Which of these 8 crystals that contain hafnium reaches a band gap of 0.775 eV, within 0.030 eV? We find out by running PBE in CP2K on one candidate after another. For the structures, we relied on a prior relaxation with PBE+D3(BJ). Each candidate's mean atomic mass is known in advance, and the table lists it.

| candidate | mean atomic mass (u) |
|---|---|
| Hf3TiS8 (P2/m) | 70 |
| ZrHf2S6 (R-3) | 71 |
| HfSiGe2O8 (Pmm2) | 40 |
| HfS2 (Pa-3) | 81 |
| ZrHf4Se10 (P-3m1) | 106 |
| HfVSe4 (P2/m) | 91 |
| HfPtSe4 (P-3m1) | 115 |
| HfSnS4 (C2/m) | 71 |

Among crystals that contain hafnium, a higher mean atomic mass mostly goes with a smaller band gap, according to earlier results. That helps us pick the next candidate. The first candidate, HfVSe4, comes out at 0.000 eV. That is too low, so next we take a crystal with a lower mean atomic mass: Hf3TiS8, whose mean atomic mass is 70 u. It gives 0.381 eV. A straight line through the last two results puts the target at a mean atomic mass of about 48 u. Of those left, HfSiGe2O8 comes nearest (40 u), and it gives 2.392 eV. Let's close this search. Our rule and the runs so far tell us the right crystal should sit between 40 u and 70 u in mean atomic mass. There is no remaining candidate in that interval. Of everything we computed, Hf3TiS8 came closest, with 0.381 eV.